The share of S replaced by Se at which the band gap of AgGaS2 (I-42d) equals 0.85 eV within 0.03 eV is sought. Calculations are carried out with revTPSS in VASP 6.6.1. Relaxed structures from PBEsol served as input for the calculations reported here. Only the settings 0, 25, 50, 75 and 100 % are available for runs.

A first calculation at 25 % yields 0.99 eV. The result is too high, and one run does not show which way the setting should be changed. A second run is therefore made at 0 %, giving 1.16 eV. A straight line through the last two runs reaches the target at about 46 %. The nearest available setting, 50 %, is used next and gives 0.86 eV. With this result inside the tolerance, the search is complete after three runs.